Search among crystals of space group P-6m2 for a given longitudinal speed of sound

Aim: to find which of 14 crystals of space group P-6m2 has a longitudinal speed of sound of 7.90 km/s, within 0.20 km/s. The longitudinal speed of sound is calculated with PBEsol in the unnamed plane-wave code, one candidate at a time.

Already available for all candidates is the mean atomic mass, tabulated below.

```
candidate   mean atomic mass (u)
Ta4NbN5                     88.7
Mg2TeSe                     63.8
Nb5C2N3                     53.1
Lu2GaInO6                   63.0
VW2N3                       76.8
ZrTaAlC                     77.8
CrMoCN                      43.5
BaAlGe                      79.0
Sc2AlGaO6                   28.3
WMo2C3                      68.6
Zr2Mo3N5                    54.0
TiTa2CN2                    75.0
Ba2Ag2BiAs                 129.1
Ta3W2N5                     98.1
```

Among crystals of space group P-6m2, earlier calculations indicate that a higher mean atomic mass usually goes with a lower longitudinal speed of sound, and the search is guided accordingly.

The first candidate is CrMoCN, and its longitudinal speed of sound comes out at 9.43 km/s. This is too high, so a crystal with a higher mean atomic mass is taken next: Mg2TeSe, with 63.8 u. It gives 4.46 km/s. Joining the two latest results by a straight line places the target near a mean atomic mass of 49.7 u. Nb5C2N3, with 53.1 u, is the nearest remaining candidate and yields 8.38 km/s. Estimate (straight line through the last two results): mean atomic mass about 54.4 u. Nearest remaining: Zr2Mo3N5 (54.0 u). Result: 7.98 km/s. This crystal is therefore the one sought, and no further candidates are examined.